On the pressure at which GeSnN2 (I-42d) attains a prescribed lattice parameter a

At what pressure does the lattice parameter a of GeSnN2 (I-42d) come to 5.5045 Å, within a tolerance of 0.0030 Å? This is settled by calculations at the r2SCAN level in VASP. Calculations are, however, available only at 0, 4, 8 and 16 GPa, so the answer must be drawn from these settings alone.

At 0 GPa, the calculation yields 5.5196 Å. Because pressure usually shortens the lattice parameters, a value that is too high indicates which side of the range to explore. The next run, at 4 GPa, yields 5.5191 Å. The last step went in the right direction but not far enough, so the next run is at 8 GPa, further on. It gives 5.5141 Å. A linear estimate from the last two points places the target near 15.7 GPa, so the next run is at 16 GPa, the closest setting available. It gives 5.4988 Å. No setting meets the requirement. The target of 5.5045 Å lies between the results for 8 GPa and 16 GPa, which are neighbouring settings, but neither result is within the tolerance. The closer of the two is 16 GPa, with 5.4988 Å. Linear interpolation between them reaches the target at about 13.0 GPa.